Target: a strain normal to the plane of 0.409 % for Sc3InN (Pm-3m), within 0.050 %, to be reached by adjusting the biaxial strain in the (001) plane. Runs use PET-OMat-S in UPET 0.3.1. Runs are possible only at -1, -0.5, +0.5 and +1 %.

Run one is at +1 % and gives −0.496 %. Next run: −0.5 %, chosen because the value is too low and a crystal that is stretched in a plane usually gets thinner across it. It gives 0.243 %. A linear estimate from the last two runs points to about −0.84 %. The closest available setting, −1 %, gives 0.501 %. No available setting gives 0.409 % within the tolerance. Between the neighbours −1 % and −0.5 % it would be reached at about −0.82 %, judging by a straight line through their results. Closest run: −1 %, 0.501 %.